# Locating a crystal with a specified change in volume per atom among cadmium-doped crystals that contain nitrogen

Which of the 11 cadmium-doped crystals that contain nitrogen has a change in volume per atom of 1.78 %, to within 0.07 %? The change in volume per atom is calculated for one candidate at a time with PBEsol in the unnamed plane-wave code.

Values of distance to the site's neighbours from earlier calculations are available for all candidates:

```json
[
  {"candidate": "Sc2GaN3", "crystal structure": "Cmc2_1", "defect": "Cd-doped, cell of 36 atoms", "mean distance to neighbours (Å)": 2.295},
  {"candidate": "Ga4SbAs2N", "crystal structure": "Pmm2", "defect": "Cd-doped, cell of 32 atoms", "mean distance to neighbours (Å)": 2.395},
  {"candidate": "Ti2InN", "crystal structure": "P6_3/mmc", "defect": "Cd-doped, cell of 32 atoms", "mean distance to neighbours (Å)": 3.009},
  {"candidate": "AlGa2In3N6", "crystal structure": "P3m1", "defect": "Cd-doped, cell of 36 atoms", "mean distance to neighbours (Å)": 2.225},
  {"candidate": "YAl4N5", "crystal structure": "C2/m", "defect": "Cd-doped, cell of 60 atoms", "mean distance to neighbours (Å)": 2.274},
  {"candidate": "Si2N2O", "crystal structure": "Cmc2_1", "defect": "Cd-doped, cell of 40 atoms", "mean distance to neighbours (Å)": 2.105},
  {"candidate": "AlGaAsN", "crystal structure": "P3m1", "defect": "Cd-doped, −1% biaxial strain in the (0001) plane, cell of 36 atoms", "mean distance to neighbours (Å)": 2.162},
  {"candidate": "AlIn3N4", "crystal structure": "P-43m", "defect": "Cd-doped, cell of 32 atoms", "mean distance to neighbours (Å)": 2.225},
  {"candidate": "Ga6P5N", "crystal structure": "Cm", "defect": "Cd-doped, cell of 36 atoms", "mean distance to neighbours (Å)": 2.309},
  {"candidate": "AlBN2", "crystal structure": "Pmc2_1", "defect": "Cd-doped, cell of 32 atoms", "mean distance to neighbours (Å)": 2.096},
  {"candidate": "MgGa2SiN4", "crystal structure": "I-42m", "defect": "Cd-doped, cell of 40 atoms", "mean distance to neighbours (Å)": 2.167}
]
```

The search draws on a trend seen in earlier results for cadmium-doped crystals that contain nitrogen, where a larger distance to the site's neighbours mostly comes with a smaller change in volume per atom.

The first candidate is Cd-doped Ga6P5N, with a calculated change in volume per atom of 1.06 %. The last result is short of the target, so the search moves to Cd-doped AlBN2, which has a smaller distance to the site's neighbours (2.096 Å). It returns 2.51 %. Since the value is too high, Cd-doped Sc2GaN3 is tried next because of its larger distance to the site's neighbours of 2.295 Å. Its result is 1.02 %. Linear estimate for the distance to the site's neighbours at the target: about 2.193 Å. Nearest remaining candidate: Cd-doped MgGa2SiN4, at 2.167 Å, giving 1.83 %. As this falls within the tolerance, the search ends with this crystal after four runs.